Which pressure gives the wanted lattice parameter a for BaSe (rock salt)

The lattice parameter a of BaSe (rock salt) should come to 6.605 Å, within 0.020 Å. The question is which pressure achieves this. Runs with rev-vdW-DF2 in VASP are used to find out. Settings are fixed in advance. They are 0, 2, 4 and 8 GPa, and runs are possible at these only.

A first calculation at 2 GPa gives 6.498 Å. So far the result is too low. Since pressure usually shortens the lattice parameters, the search moves to 0 GPa. That run gives 6.599 Å. The target is met. The search ends here, after two runs.